### Locating a target band gap among crystals of space group P1 that contain oxygen

Among 10 crystals of space group P1 that contain oxygen, the one with a band gap of 1.21 eV, within 0.20 eV, was sought. The band gap was calculated for one candidate at a time at the PBE level with VASP. The mean atomic mass of each candidate, which is already known, is listed in the following table.

| candidate | mean atomic mass (u) |
|---|---|
| HfSi3O8 | 32.6 |
| Ga2Ge2O3 | 47.5 |
| Bi3O | 160.7 |
| Ga2O3 | 37.5 |
| AlSbO3 | 39.3 |
| Sc3In5N4O4 | 51.8 |
| SnPb2O3 | 96.9 |
| Zn3In4O | 83.9 |
| Al2O3 | 20.4 |
| SiGeO4 | 27.5 |

For crystals of space group P1 that contain oxygen, earlier results indicate that the band gap is mostly smaller when the mean atomic mass is higher. This relation was applied in selecting the candidates. For Zn3In4O, the first candidate, the band gap was calculated as 0.00 eV. Since the value fell short of the target, Sc3In5N4O4, with a lower mean atomic mass of 51.8 u, was calculated next, yielding 1.24 eV. Agreement within the tolerance was thereby obtained, and the search among the crystals was ended after two runs.